# Worked exercise: searching films with (11-20) faces for a given surface energy

There are 15 candidates, all of them films with (11-20) faces. We want one with a surface energy of 0.78 J/m², accurate to 0.10 J/m². The calculations use PET-OMat-S, run in UPET 0.3.1. We already know the mean nearest-neighbour distance for every candidate from earlier calculations. They are collected in the following table.

```
candidate,crystal structure,film,mean nearest-neighbour distance (Å)
Al2GaAs3(11-20),P3m1,10.0 Å,2.464
Al6NiPt3(11-20),P3m1,4.2 Å,2.505
InCuSe2(11-20),R3m,8.2 Å,2.464
ZnAlInO4(11-20),R3m,8.2 Å,1.924
TiSiC2(11-20),P3m1,9.7 Å,1.889
RhTe2(11-20),CdI2 type,9.8 Å,2.588
ZrHfC2(11-20),R-3m,8.2 Å,2.236
SnPbSeS(11-20),R3m,4.3 Å,2.694
ZrRuN2(11-20),R-3m,5.0 Å,2.125
GaInAsP(11-20),R3m,10.4 Å,2.444
KAgMo2C2(11-20),P-6m2,7.8 Å,2.244
FeCo(11-20),WC type,4.8 Å,2.331
InBiSbAs(11-20),R3m,4.1 Å,2.787
Al2AsP(11-20),R3m,17.9 Å,2.393
AlCo2(11-20),P-3m1,5.9 Å,2.412
```

Earlier results give us a guide for films with (11-20) faces. In them, the mean nearest-neighbour distance and the surface energy mostly move in opposite directions. So a larger mean nearest-neighbour distance points to a lower surface energy.

The search begins with GaInAsP(11-20), which gives 0.56 J/m². That value is too low. A smaller mean nearest-neighbour distance should help, so we try Al2AsP(11-20) (2.393 Å). The result is 0.77 J/m². That is close enough to 0.78 J/m². This crystal is our answer.